In this section, the biaxial strain in the (001) plane was sought at which the mean nearest-neighbour distance of HfSi4GeN8 (Pm) reached 1.751 Å to within 0.001 Å. The runs were made with PBEsol in the unnamed plane-wave code. No settings other than -2.4, -1.2, 0, +1.2 and +2.4 % could be used for the runs.

The first run, at 0 %, gave 1.761 Å.

So far the result had been too high. It is known that stretching a crystal usually moves its atoms apart. The search therefore moved to -1.2 %, and this gave 1.756 Å.

By a linear estimate through the last two points, the target lay at about -2.4 %. At -2.4 %, the nearest setting that could be used, the result was 1.750 Å.

This lay within the tolerance of the target, and the search ended there after three runs.

The following table gathers all the runs in the order in which they were made.

```json
[
  {"strain (%)": 0, "mean nearest-neighbour distance (Å)": 1.761},
  {"strain (%)": -1.2, "mean nearest-neighbour distance (Å)": 1.756},
  {"strain (%)": -2.4, "mean nearest-neighbour distance (Å)": 1.750}
]
```